## Finding the share of Co replaced by Cu that gives In2CoAu (Cmmm) the wanted density of states near the Fermi level

At which share of Co replaced by Cu does In2CoAu (Cmmm) have a density of states near the Fermi level of 0.489 states/eV per atom? We accept a deviation of 0.020 states/eV per atom. The calculations use PBEsol in SIESTA 5.4.2. The available settings are 0, 33.3, 66.7 and 100 %. No other values can be used.

The search starts at 100 %, with a result of 0.356 states/eV per atom. The first run used the setting at one end of the range, and its value is too low. Only settings on one side are left. The next run uses 66.7 %. It gives 0.407 states/eV per atom. From the last two runs, a straight line points to about 13 %. We use 0 %, the nearest available setting. The result is 0.683 states/eV per atom. A straight line through the last two runs reaches the target at about 47 %. The nearest available setting is 33.3 %. It gives 0.497 states/eV per atom. The result is within the tolerance. The search is done.